Question: which of 10 crystals of space group P-6m2 that contain selenium has a formation energy of -0.1423 eV/atom, within 0.0300 eV/atom? Method: rev-vdW-DF2 in Quantum ESPRESSO 7.5, one candidate per run. For each candidate, the mean nearest-neighbour distance is known from earlier calculations. The values follow.

| candidate | mean nearest-neighbour distance (Å) |
|---|---|
| Al2SeS | 2.3962 |
| Ga2SeS | 2.4133 |
| Mo2Te2SeS | 2.5998 |
| TiWSe4 | 2.5539 |
| TaW3Te2Se6 | 2.5951 |
| WMoSe2S2 | 2.4770 |
| MgSnTeSe | 2.7302 |
| CdSiSe2 | 2.5263 |
| NbReSe2S2 | 2.4970 |
| CdSnTeSe | 2.7862 |

Earlier data on crystals of space group P-6m2 that contain selenium link the mean nearest-neighbour distance to the formation energy. A larger mean nearest-neighbour distance there mostly means a higher formation energy. This directs the search.

Starting with MgSnTeSe gives -0.4521 eV/atom. Below the target. The search turns to CdSnTeSe, whose mean nearest-neighbour distance is 2.7862 Å, a larger value. Its result is -0.1372 eV/atom. This crystal is the match. The search took two runs.